### A screen of crystals that contain phosphorus for a chosen maximum zone-centre phonon frequency without LO shift

The aim is to find, among 12 crystals that contain phosphorus, a crystal with a maximum zone-centre phonon frequency without LO shift of 629.01 cm⁻¹, accepted within 10.00 cm⁻¹. Each candidate is calculated separately with PET-MAD-S 1.6, using UPET 0.3.1.

For each candidate, the bulk modulus is already known from previous calculations and is listed below.

```
candidate           bulk modulus (GPa)
Al5B2As5P2 (R3m)                    83
AlSbP2Br2 (P2/m)                    42
AlIn3B2P6 (Cm)                      84
GaIn5P6 (Cm)                        66
AlGa2AsP2 (Imm2)                    73
Al7As5P2 (R3m)                      71
Ga2In2Bi3P (Pmm2)                   42
AlGa3Bi3P (Cm)                      47
In7Sb2As4P (R3m)                    52
GaIn3SbP3 (Pm)                      59
In4AsP2N (R3m)                      71
Zn2HgSn3P6 (P-4m2)                  66
```

Earlier results for crystals that contain phosphorus show that those with a higher bulk modulus mostly have a higher maximum zone-centre phonon frequency without LO shift. The next candidate is chosen with this in mind. The search begins with AlIn3B2P6, which gives 661.28 cm⁻¹. The result is above the target. The search therefore moves to a crystal with a lower bulk modulus, Al5B2As5P2 (83 GPa), which gives 623.29 cm⁻¹. That meets the target of 629.01 cm⁻¹ within the tolerance, and the search stops after two runs.